### Finding the pressure at which InAuCl4 (C2/m) reaches a chosen minimum direct gap

For InAuCl4 (C2/m), the question is what pressure gives a minimum direct gap of 0.96 eV, within 0.01 eV. Runs at different settings were calculated in VASP with PBE+D3(BJ). Calculations can only be carried out at the following settings: 0, 0.5, 1 and 2 GPa.

The value at 0 GPa, the first setting tried, is 0.90 eV. Since the first result was too low and it came from the setting at the very end of the range, the search had to move in the only direction left. This led to 1 GPa, which gave 0.96 eV. This meets the target of 0.96 eV within the tolerance, and the search ends.